### The lattice parameter a of ZrTaCN (P3m1) as a function of share of Ta replaced by V: locating the target

We want the share of Ta replaced by V at which the lattice parameter a of ZrTaCN (P3m1) comes to 3.0548 Å, give or take 0.0030 Å, and we are finding it with SevenNet-l3i5 in SevenNet 0.13.0. The available settings are 0, 25, 50, 75 and 100 %, and nothing in between can be run.

The first run, at 0 %, gives 3.0909 Å. A value that is too high from the very end of the range narrows things down to one side. Our next run therefore used 50 %, and it returned 3.0555 Å. That is within the tolerance, so the search ends here after two runs.